Calculations with PBEsol in Quantum ESPRESSO were made one candidate at a time to find which of 13 crystals that contain lithium had a mean nearest-neighbour distance of 2.93 Å, with a tolerance of 0.04 Å. Already known for all candidates was the mean atomic mass, as shown in the following table.

```
candidate,structure,mean atomic mass (u)
LiLaTiNbO6,F-43m,38.3
KLiTe,P4/nmm,57.9
NaLiGa2Te4,P-42c,85.0
LiAgPbN2,P-4m2,70.0
LiInSe2,I-42d,69.9
Li8ZrO6,R-3,16.2
KLiAgI3,Pmm2,89.1
Li4HI3,Pm-3m,51.2
LiZnF3,cubic perovskite,25.9
Li3TaO4,I4/mmm,33.2
LiAl2Ni,Heusler,29.9
LiCoO2,R-3m,24.5
LiCuAgTe2,C2/m,86.7
```

Among crystals that contain lithium, a higher mean atomic mass had mostly gone with a larger mean nearest-neighbour distance in earlier results. The choice of candidates followed this trend. The search began with Li8ZrO6, which gave 1.93 Å. This was too low, so a crystal with a higher mean atomic mass was taken next: NaLiGa2Te4, whose mean atomic mass was 85.0 u. It gave 2.69 Å. The result fell short of the target, and a candidate with a higher mean atomic mass was chosen, KLiAgI3 at 89.1 u. This gave 2.91 Å. This result met the target of 2.93 Å within the tolerance, so the crystal sought had been identified after three runs.